This workflow searches 11 crystals that contain molybdenum for one whose density equals 9.374 g/cm³ to within 0.200 g/cm³, calculating candidates one after another with optB88-vdW in CP2K. The mean atomic mass of every candidate is already known and is listed in the table below.

| candidate | mean atomic mass (u) |
|---|---|
| MoSnSe4 (P-3m1) | 88.4 |
| TaW2MoTe8 (Pmm2) | 138.8 |
| NbMoSeS3 (P3m1) | 60.7 |
| TaMo3As4 (P-6m2) | 96.1 |
| MoO3 (Cmcm) | 36.0 |
| PtMoTe4 (P2/m) | 133.6 |
| TiReMo2S8 (Imm2) | 56.9 |
| MoTeS (R3m) | 85.2 |
| TiMoSi2 (Pmc2_1) | 50.0 |
| RuMo (P-3m1) | 98.5 |
| PtMoSe4 (P-3m1) | 101.2 |

The choice is guided by earlier results for crystals that contain molybdenum, where the density is mostly higher when the mean atomic mass is higher.

The first candidate is RuMo, whose density comes out as 10.852 g/cm³. With the last result too high, MoTeS is chosen next for its lower mean atomic mass of 85.2 u. Its calculation gives 6.352 g/cm³. Drawing a straight line through the two most recent results places the target near a mean atomic mass of 94.1 u. The nearest remaining crystal is TaMo3As4, at 96.1 u, which yields 9.350 g/cm³. With this value the crystal meets the requirement, and no further candidates need to be calculated.